The aim was to find the strain along [110] under uniaxial stress for which InMo4Se8 (F-43m) has a density of 6.553 g/cm³, to a tolerance of 0.006 g/cm³. Calculations were carried out with PET-OMat-S in UPET. Runs are available at -1.5, 0, +1.5 and +3 % and at no other settings.

At 0 %, the initial run gave a value of 6.637 g/cm³. The next setting, +1.5 %, was selected on physical grounds: the value so far was too high, and stretching a crystal usually lowers its density. This run gave 6.598 g/cm³. The last two results, joined by a straight line, point to about +3.2 %. A calculation at the nearest available setting, +3 %, gave 6.555 g/cm³. The result is within the tolerance, and no further runs were needed. In total the search took three runs.